This search looks for the biaxial strain in its plane that brings the ionisation energy of SnS2 (single layer) to 6.888 eV. A deviation of up to 0.009 eV is accepted. All runs use PBE+D3 in PySCF. All calculations start from structures that PBEsol had already relaxed. The set of possible settings was limited to 0, +1, +2 and +4 %.

We begin at 0 %. The result is 6.808 eV.

Since the first setting lies at one end of the range, a result that is too low leaves only one side open. The search moves to +2 %. This run gives 6.952 eV.

A straight line through the last two runs reaches the target at about +1.1 %. The nearest available setting is +1 %. It gives 6.884 eV.

This is close enough to the target value of 6.888 eV. The search therefore ends.